The search is for one of 12 crystals that contain zirconium with a formation energy of -0.58 eV/atom, give or take 0.10 eV/atom. Each candidate is calculated in turn with PBEsol in the unnamed plane-wave code.

From previous calculations, the candidates have these values of mean nearest-neighbour distance:

| candidate | structure | mean nearest-neighbour distance (Å) |
|---|---|---|
| Zr2Pb3Te7 | I4/mmm | 2.9130 |
| ZrNbGe4 | F222 | 2.6715 |
| BaZrO3 | I4/mcm | 2.2395 |
| Zr2CN | R-3m | 2.3042 |
| ZrSi2N3 | P-3m1 | 1.9975 |
| ZrTiN2 | R3m | 2.0087 |
| Zr3TiRe8 | P3m1 | 2.7172 |
| ZrTiW2N4 | I-4m2 | 2.1395 |
| Zr4P4C | I4/mmm | 2.4390 |
| Sr2ZrNbO6 | I4/m | 2.1416 |
| ZrNbC2 | R-3m | 2.2589 |
| Zr3C2 | R-3c | 2.2999 |

Among crystals that contain zirconium, a larger mean nearest-neighbour distance has mostly gone together with a higher formation energy in earlier results. That helps decide which candidate to try. BaZrO3 goes first, and its formation energy comes out at -3.38 eV/atom. That is too low, so the next pick has a larger mean nearest-neighbour distance: Zr2Pb3Te7, at 2.9130 Å. It gives -0.30 eV/atom. The value lies above the target. A crystal with a smaller mean nearest-neighbour distance should help, so Zr3TiRe8 (2.7172 Å) is next, giving -0.30 eV/atom. The result is above the target, so we turn to a crystal with a smaller mean nearest-neighbour distance, namely ZrNbGe4 (2.6715 Å), which gives -0.53 eV/atom. That settles it: this crystal is the one we were after.